### Finding a crystal with a given ionisation energy among films with (110) faces

We look for a crystal with an ionisation energy of 5.988 eV, allowing 0.100 eV. There are 12 candidates, all films with (110) faces. The calculations use PBEsol in CP2K, one candidate at a time.

The table below gives the band gap for each candidate. The values come from earlier calculations.

```
candidate	crystal structure	film	band gap (eV)
Na2PtH6(110)	Fm-3m	7.7 Å	3.639
LiI(110)	–	10 Å, Li at the surface	3.497
InSb(110)	–	9 Å, Sb at the surface	0.662
TiO2(110)	I4_1/amd	4.0 Å	1.848
BC2N(110)	P222_1	12.8 Å	0.280
GaN(110)	zinc blende	6.4 Å	1.606
PbS(110)	rock salt	8.5 Å	1.204
Na2Li3I5(110)	–	10 Å, Na at the surface	3.144
CdO(110)	zinc blende	7.2 Å	0.615
Y2Si2O7(110)	C2/m	10.7 Å	4.286
LaVO4(110)	I4_1/amd	7.9 Å	2.863
YAsO4(110)	I4_1/amd	7.5 Å	3.159
```

Among films with (110) faces, earlier results link band gap and ionisation energy. A larger band gap mostly means a higher ionisation energy. We pick candidates on that basis.

First candidate: GaN(110). Result: 5.849 eV. The result is below the target. We pick a crystal with a larger band gap. This is TiO2(110), at 1.848 eV. It gives 6.008 eV. So this is the crystal we wanted. It meets 5.988 eV.